**Finding the pressure at which BiClO (P4/nmm) reaches a set volume per atom**

I want the pressure at which BiClO (P4/nmm) has a volume per atom of 16.648 Å³, to within 0.060 Å³. The runs are LDA calculations in GPAW 26.7.0. The settings available to me are 0, 2, 4 and 6 GPa, and no others.

The first setting I try is 0 GPa. Result: 17.679 Å³. The last result is too high, and pressure lowers the volume per atom. I therefore chose 2 GPa as the next setting. Result: 17.199 Å³.

The linear estimate from the last two runs is about 4.3 GPa. Nearest setting available: 4 GPa. Result: 16.825 Å³. The step went the right way but fell short. At 6 GPa, further on, I get 16.510 Å³. No setting reaches 16.648 Å³ within the tolerance. The neighbouring settings 4 GPa and 6 GPa give results on either side of it, but neither is close enough. The closest is 6 GPa, at 16.510 Å³. A straight line between the two results reaches 16.648 Å³ at about 5.1 GPa.